Matching a wanted effective electron mass among crystals that contain antimony

The task is to find, among 12 crystals that contain antimony, a crystal whose effective electron mass is 0.28 mₑ to within 0.01 mₑ. Each candidate is calculated in turn with r2SCAN, using VASP 6.6.1.

Before starting, we gather the minimum direct gap of each candidate from earlier calculations in the following table.

| candidate | structure | minimum direct gap (eV) |
|---|---|---|
| Al3Ga2Sb5 | R3m | 0.89 |
| Al4GaSb5 | Imm2 | 1.49 |
| K2AgSbS4 | Fddd | 2.17 |
| Al8Ga2Sb5AsP4 | C2 | 1.09 |
| K2AgSbBr6 | Fm-3m | 2.20 |
| AlGa2In3Sb6 | Cm | 0.30 |
| Cs2KSbI6 | Fm-3m | 2.63 |
| NaSb | P2_1/c | 0.88 |
| MgVSbO6 | Cm | 2.14 |
| CuSbS2 | Pnma | 0.98 |
| Ca3SbN | Pm-3m | 0.72 |
| Ge3Sb2Te3S3 | Cm | 0.67 |

Earlier results for crystals that contain antimony show that those with a larger minimum direct gap mostly have a larger effective electron mass, and we use this to guide the choice of candidates. We start with Cs2KSbI6, whose effective electron mass comes out as 0.42 mₑ. Too high. A crystal with a smaller minimum direct gap should bring us closer, so we try K2AgSbBr6 with 2.20 eV, which gives 0.28 mₑ. This matches the target of 0.28 mₑ, so the search stops after two runs.